Calculations at the PBE level with VASP were used to find the pressure for which the volume per atom of YOs2ReSi2 (Cmmm) equals 16.186 Å³ to within 0.020 Å³. No runs are possible at settings other than 0, 1.5, 3, 4.5 and 6 GPa.

A value of 16.123 Å³ resulted from the initial run at 6 GPa.

The value obtained so far was too low. Since pressure lowers the volume per atom, the search moved to 4.5 GPa, which gave 16.225 Å³. Although the target of 16.186 Å³ is bracketed by the results for the neighbouring settings 4.5 GPa and 6 GPa, both deviate from it by more than the tolerance. The best agreement is found for 4.5 GPa, with 16.225 Å³. By linear interpolation, the target would be reached at roughly 5.1 GPa.